For NbCoCu (Imma) I wanted the pressure at which the lattice parameter a reaches 4.6561 Å, within 0.0040 Å. I searched for it with PBEsol calculations in the unnamed code. Runs can be done at 0, 3, 6 and 12 GPa and at no other setting.

My first run was at 0 GPa. It gave 4.6783 Å. The current value is too high. Pressure usually shortens the lattice parameters, so I chose 6 GPa as the next setting. It gave 4.6352 Å.

A linear estimate from the last two runs points to about 3.1 GPa. I used 3 GPa, the closest available setting, and it gave 4.6556 Å. Since this lies within the tolerance, no further runs were needed. The search took three runs in total.

The runs described above appear in the table below, earliest first.

| pressure (GPa) | a (Å) |
|---|---|
| 0 | 4.6783 |
| 6 | 4.6352 |
| 3 | 4.6556 |